### Biaxial strain in the (100) plane and the mean nearest-neighbour distance of Cd4Te3Se (Cm)

Question: at which biaxial strain in the (100) plane does the mean nearest-neighbour distance of Cd4Te3Se (Cm) reach 2.7410 Å, within 0.0020 Å? Answered by calculations with r2SCAN in VASP 6.6.1. Runs can be made only at -2.4, -1.2, 0, +1.2 and +2.4 %.

Starting at 0 %: 2.7533 Å. It is known that stretching a crystal usually moves its atoms apart. With the value too high, the search moves to −2.4 %, which gives 2.7304 Å. A straight line through the last two runs reaches the target at about −1.3 %. The nearest available setting is −1.2 %, which gives 2.7417 Å. The result lies within the tolerance around the target 2.7410 Å. The search stops after three runs.